**CoRh (R-3m): solving for the strain along [0001] under uniaxial stress at a wanted volume per atom**

For CoRh (R-3m), I searched for the strain along [0001] under uniaxial stress that gives a volume per atom of 13.09 Å³ within 0.01 Å³, using MACE-MPA-0 in MACE 0.3.16. There are no runs outside -0.8, 0, +0.8 and +1.6 %, so intermediate settings cannot be checked.

I began at -0.8 % and got 12.90 Å³. The last value is too low, and stretching a crystal usually gives it more volume. The next setting is therefore 0 %, with a result of 12.96 Å³. The last two runs, joined by a straight line, reach the target at roughly +1.73 %. At +1.6 %, the nearest possible setting, the result is 13.09 Å³. This is on target: 13.09 Å³ at +1.6 %. Total: three runs.